The biaxial strain in the (0001) plane that gives Ti2BrN (P-6m2) a chosen mean nearest-neighbour distance

Calculations with PBEsol, run in the unnamed code, were used to find the biaxial strain in the (0001) plane that brings the mean nearest-neighbour distance of Ti2BrN (P-6m2) to 2.283 Å, allowing a deviation of 0.002 Å. For this question the available runs cover -2, -1, 0, +1 and +2 % only.

The opening run is made at -2 % and comes out at 2.274 Å. The value so far is too low, and since stretching a crystal usually moves its atoms apart, the next setting to try is -1 %, which gives 2.284 Å. This result lies within the tolerance, and the search ends. Between the runs, the value should pass through exactly 2.283 Å at about -1.10 %.